In this exercise we look among 9 crystals of three elements for one with a Debye temperature of 133.64 K, within 10.00 K. The Debye temperature is calculated for one candidate at a time with rSCAN in GPAW 26.7.0.

We can use the mean atomic mass, which is already known for all candidates, and which the table below lists.

```
candidate,structure,mean atomic mass (u)
Sr3PbO,Pm-3m,97.2
TiNiGe,half-Heusler,59.7
CsLiSe,P4/nmm,72.9
TiPdGe,half-Heusler,75.6
NaLiS,half-Heusler,20.7
NaLi3I4,Pm-3m,68.9
LiZnP,half-Heusler,34.4
LiZnAs,half-Heusler,49.1
RbKTe,half-Heusler,84.1
```

For crystals of three elements, earlier results suggest that a higher mean atomic mass mostly goes with a lower Debye temperature. This trend helps us decide which candidate to try next.

As a first candidate we take NaLiS, which gives 362.44 K. Since we are above the target, the next candidate should have a higher mean atomic mass. We choose NaLi3I4, whose mean atomic mass is 68.9 u, and get 190.48 K. From the last two results, a linear estimate gives a mean atomic mass of roughly 84.8 u. Among the candidates left, RbKTe is nearest with 84.1 u. The result is 130.88 K. With this result the search is over, because this crystal is the one being sought.